Our goal is to find, among 10 crystals that contain copper, a crystal with a density of 5.87 g/cm³, to within 0.20 g/cm³. The density is calculated with PET-OMAD-S in UPET, one candidate at a time.

The table below gives the mean atomic mass of each candidate, which we know in advance.

| candidate | mean atomic mass (u) |
|---|---|
| ZrTaCu2 (P-6m2) | 100 |
| Cu3AsP (P-6m2) | 59 |
| Cu3Pd (Cu3Au type) | 74 |
| CuPt (P4mm) | 129 |
| AlCuAg (C2/m) | 66 |
| TiAl2Cu (R3m) | 41 |
| Mg4CuBi2Sb3 (Pm) | 94 |
| Cu2NCl (C2) | 44 |
| HfCuAgHgS4 (I-4) | 85 |
| ZrCuSi2 (P4/nmm) | 53 |

For crystals that contain copper, earlier results suggest that a higher mean atomic mass mostly goes with a higher density. That tells us which candidate to try. The first candidate is ZrTaCu2, which gives 10.46 g/cm³. The result exceeds the target. The next choice, AlCuAg, has a lower mean atomic mass of 66 u and gives 7.66 g/cm³. From the last two results, a straight line says we need a mean atomic mass of roughly 44 u. Among the remaining crystals, Cu2NCl is nearest with 44 u. Its result is 5.21 g/cm³. The linear estimate from the last two results is a mean atomic mass of about 50 u. We take ZrCuSi2 (53 u), the closest one left, and get 5.80 g/cm³. This is the crystal we were looking for, so the search ends here.